The pressure at which the mean nearest-neighbour distance of TiNb4CN4 (R3m) reaches 2.154 Å, within 0.001 Å, is sought here by calculations with r2SCAN+D3(BJ)-ATM in the unnamed code. The settings considered here are restricted to 0, 2.5, 5 and 7.5 GPa.

At 0 GPa, a value of 2.170 Å is obtained.

It is known that pressure usually brings the atoms closer together. With the current value too high, the calculation was therefore repeated at 5 GPa, which yielded 2.159 Å.

A linear estimate from the last two runs places the target near 7.3 GPa. The closest setting available is 7.5 GPa, and it yields 2.154 Å.

This lies within the tolerance, and the search was concluded after three runs.